A search through crystals of three elements for a given band gap

Which of 8 crystals of three elements has a band gap of 4.1 eV, within 0.2 eV? We calculate the band gap for one candidate at a time. Each run uses PBE in CP2K 2026.2. These calculations start from structures relaxed with r2SCAN. For all candidates, the mean atomic mass is known in advance. It is listed below.

| candidate | mean atomic mass (u) |
|---|---|
| Al2GaSb3 (Imm2) | 81 |
| MgSiO3 (C2/c) | 20 |
| CaPd2P2 (I4/mmm) | 63 |
| Cr4Se3S3 (R3) | 54 |
| LaInAg2 (Heusler) | 117 |
| TiSiC2 (P3m1) | 25 |
| W4Mo3N7 (P3m1) | 80 |
| LuTaO4 (Cmmm) | 70 |

Among crystals of three elements, a higher mean atomic mass mostly goes with a smaller band gap. This is known from earlier results. It guides the choice of candidates.

1. We begin with CaPd2P2, which gives 0.0 eV.
2. This is too low. So we pick a crystal with a lower mean atomic mass: MgSiO3, with 20 u. It gives 4.7 eV.
3. A straight line through the last two results puts the target at a mean atomic mass of about 25 u. Of the remaining candidates, TiSiC2 comes nearest, with 25 u. It gives 1.0 eV.

Look at the range of mean atomic mass that the search points to. It runs from 20 u to 25 u. This range follows from the results so far and from the rule that guided the search. None of the remaining candidates lies in it. Of all crystals tried in the three runs, MgSiO3 came nearest, at 4.7 eV. So the search ends without finding the wanted crystal.